Finding a target shear modulus among crystals of space group P4/nmm

Among 10 crystals of space group P4/nmm, we want one whose shear modulus is 92.62 GPa, within 5.00 GPa. The shear modulus comes from PBEsol calculations in the unnamed code, one crystal at a time. Here is the volume per atom for each candidate, taken from earlier calculations.

\begin{tabular}{lr}
\hline
candidate & volume per atom (Å³) \\
\hline
ZrCoBC & 10.3 \\
NaMgSb & 27.0 \\
ZrSiS & 16.6 \\
NaMgAs & 22.7 \\
TiV2N & 11.4 \\
MoSiGe & 14.1 \\
LaRuC & 18.8 \\
NaMgP & 21.1 \\
NaMgBi & 28.5 \\
RuSiGe & 15.0 \\
\hline
\end{tabular}

We use a trend from earlier results. In crystals of space group P4/nmm, a larger volume per atom usually comes with a lower shear modulus.

First we calculate MoSiGe. Its shear modulus is 164.92 GPa.

Too high. We move to a larger volume per atom and choose NaMgP, whose volume per atom is 21.1 Å³. The result is 23.24 GPa.

A straight line through the last two results reaches the target at a volume per atom of about 17.7 Å³. The nearest remaining candidate is ZrSiS, with 16.6 Å³. We get 95.02 GPa.

This matches the target of 92.62 GPa. The search ends here.